In this exercise, the pressure is varied until the lattice parameter c of MgTe (P4_2/mnm) lies within 0.0010 Å of 4.6080 Å. The lattice parameter c is calculated with PET-MAD-S 1.6 in UPET. Runs can only be set up at the following settings: 0, 0.5, 1 and 1.5 GPa.

The first run, at 1 GPa, gives 4.6007 Å.

So far the result is too low, and it is known that pressure usually shortens the lattice parameters. The search therefore continues with 0.5 GPa and obtains 4.6075 Å. The target of 4.6080 Å is now met within the tolerance, and the search is complete.